This page records a search for the biaxial strain in the (0001) plane that brings the density of SiO2 (P3_221) to 2.359 g/cm³ (tolerance 0.007 g/cm³), using PBE in the unnamed code. Runs are possible at 0, +1, +2 and +3 % and at no other settings.

The first run, at +1 %, gives 2.441 g/cm³. The result so far is too high. Since stretching a crystal usually lowers its density, I moved to +2 %, which gives 2.397 g/cm³.

The linear estimate from the last two points is about +2.9 %. I ran the closest available setting, +3 %, and got 2.354 g/cm³. This lies within the tolerance, which ends the search after three runs.